Picking out one of the crystals that contain antimony by its transverse speed of sound

We are looking for a crystal among 12 crystals that contain antimony whose transverse speed of sound is 3.905 km/s to within 0.060 km/s. The transverse speed of sound is calculated for one candidate after another, using r2SCAN in VASP.

The table below lists the mean nearest-neighbour distance for each candidate, taken from earlier calculations.

| candidate | structure | mean nearest-neighbour distance (Å) |
|---|---|---|
| Ga4SbAs3 | Pmm2 | 2.479 |
| AlGa3SbP3 | Amm2 | 2.401 |
| Al2GaSb3 | I-4m2 | 2.669 |
| ScSb | rock salt | 2.945 |
| SrCd2Sb2 | P-3m1 | 2.994 |
| Ga3SbP2 | P3m1 | 2.401 |
| GaHgSbSe | R3m | 2.560 |
| Al3SbAsP | P3m1 | 2.454 |
| Sn2SbI | P-6m2 | 3.181 |
| Mg2BiSb3O12 | Cmm2 | 1.998 |
| In4SbP2N | Pmm2 | 2.407 |
| IrSbTe | P2_13 | 2.667 |

Earlier results for crystals that contain antimony show that those with a larger mean nearest-neighbour distance mostly have a lower transverse speed of sound. We used this to guide our choice of candidates.

We start with Ga3SbP2. Its transverse speed of sound is 3.136 km/s. Since we are below the target, we look for a smaller mean nearest-neighbour distance. For Mg2BiSb3O12 it is 1.998 Å, and the result is 3.867 km/s. With this result the crystal meets the requirement, and the search stops.